# Matching a required linear thermal expansion coefficient at 300 K among crystals of the WC type

Among 12 crystals of the WC type, one with a linear thermal expansion coefficient at 300 K of 12.5 ×10⁻⁶/K, within 0.3 ×10⁻⁶/K, is sought. Calculations use PET-OMAD-S in UPET 0.3.1, one candidate per run.

The Debye temperature of each candidate is known from earlier calculations and is listed below.

```
candidate,elastic Debye temperature (K)
CdPt,230.39
VSe,481.83
MoSb,346.71
TaP,418.01
VN,1019.86
NbAs,419.68
WP,431.57
CuPt,297.78
LiPt,315.72
NbC,565.26
YTe,277.24
NbN,710.79
```

Earlier results for crystals of the WC type mostly pair a higher Debye temperature with a smaller linear thermal expansion coefficient at 300 K. The next candidate is chosen on that basis.

The search starts with MoSb: linear thermal expansion coefficient at 300 K is 6.5 ×10⁻⁶/K. The result is below target. Next is CdPt, with a lower Debye temperature of 230.39 K, giving 12.5 ×10⁻⁶/K. This is close enough to 12.5 ×10⁻⁶/K. The crystal sought has been found after two runs.